# ZrO2 (fluorite): pressure required for a given mean nearest-neighbour distance

Calculations with PBEsol in Quantum ESPRESSO were used to find at which pressure the mean nearest-neighbour distance of ZrO2 (fluorite) came to 2.1697 Å, within 0.0010 Å. The runs were restricted to the following settings: 0, 3, 6 and 9 GPa.

Starting at 0 GPa, the calculation returned 2.1932 Å. The value so far was too high. Since pressure usually brings the atoms closer together, the next run used 3 GPa, which gave 2.1848 Å.

From the last two runs, a linear estimate placed the target at roughly 8.4 GPa. The nearest setting available was 9 GPa, which gave 2.1692 Å. This lay within the tolerance, and no further settings were tried.

All runs were recorded in the table below, in the order in which they were carried out.

| pressure (GPa) | mean nearest-neighbour distance (Å) |
|---|---|
| 0 | 2.1932 |
| 3 | 2.1848 |
| 9 | 2.1692 |